# Matching a required density of states near the Fermi level within crystals that contain titanium

The task is to identify which of 11 crystals that contain titanium reaches a density of states near the Fermi level of 1.062 states/eV per atom within 0.020 states/eV per atom. Calculations with rev-vdW-DF2 in Quantum ESPRESSO 7.5 treat one candidate at a time. The structures were taken from an earlier relaxation with PBEsol.

The table below lists each candidate together with its mean atomic mass, which is known beforehand.

| candidate | structure | mean atomic mass (u) |
|---|---|---|
| TiNbMo2N4 | Pmmm | 48.59 |
| TiNbMo2 | Imm2 | 83.17 |
| ZrTiMoSi6 | P2 | 44.84 |
| Ti2VC3 | Immm | 30.45 |
| TiW2 | CdI2 type | 138.52 |
| Ti4VN5 | Immm | 31.24 |
| Ti2NbAl5 | Pmm2 | 40.44 |
| Ti4WN5 | Immm | 44.53 |
| Zr2TiNbN4 | Pmmm | 47.41 |
| Ti2Al5W | Pmm2 | 51.81 |
| Hf2TiNbN4 | Pmmm | 69.22 |

The choice of candidates is guided by earlier results for crystals that contain titanium, in which a higher mean atomic mass mostly coincides with a higher density of states near the Fermi level.

1. Starting with Ti2VC3, the density of states near the Fermi level is found to be 0.333 states/eV per atom.
2. Too low a value calls for a higher mean atomic mass, so TiW2 (138.52 u) follows. It gives 1.049 states/eV per atom.

This crystal fulfils the condition, which concludes the search.